## Finding a crystal with a chosen band gap among crystals of space group Amm2

Question: which of 11 crystals of space group Amm2 has a band gap of 4.20 eV, within 0.20 eV? The band gap is calculated one candidate at a time with PBE in Quantum ESPRESSO.

Earlier calculations give the formation energy of each candidate:

```
candidate      formation energy (eV/atom)
InCuSe2                           -0.3794
Li8SiGeO8                         -2.1670
CsHf2AlS5O                        -1.4932
Ba3Mg2Hf3Sb10                     -0.3899
LaTaPb2O6                         -2.2294
Mg3B5C                            -0.1114
Al4AsPN2                          -0.6376
CsNbO3                            -2.4194
Ba2ScNbO6                         -3.0740
Zr3Ta3Sb4                         -0.1475
Zr3HfO8                           -3.4235
```

In earlier results for crystals of space group Amm2, formation energy and band gap mostly move in opposite directions: a higher formation energy goes with a smaller band gap. The next candidate is chosen on that basis.

The search starts at Ba3Mg2Hf3Sb10, which gives a band gap of 0.00 eV. Below target. Next is Ba2ScNbO6, with a lower formation energy of -3.0740 eV/atom: 1.72 eV. Too low, so a crystal with a lower formation energy is next: Zr3HfO8 (formation energy -3.4235 eV/atom). It gives 4.14 eV. This crystal matches the target within the tolerance, which ends the search after three runs.